The goal is a uniaxial stress of 0.499 GPa for CsPbBr3 (cubic perovskite), give or take 0.050 GPa. The question is what strain along [110] under uniaxial stress gets there. We use r2SCAN calculations in VASP to find out. Runs were possible at a fixed set of settings only. These were -3, -1.5, +1.5 and +3 %.

At +1.5 %, the calculation gives 0.249 GPa. It is known that more stretching needs more tensile stress. With the value too low, the search turns to +3 %. The result there is 0.499 GPa. This is close enough to the target of 0.499 GPa. The search stops after two runs.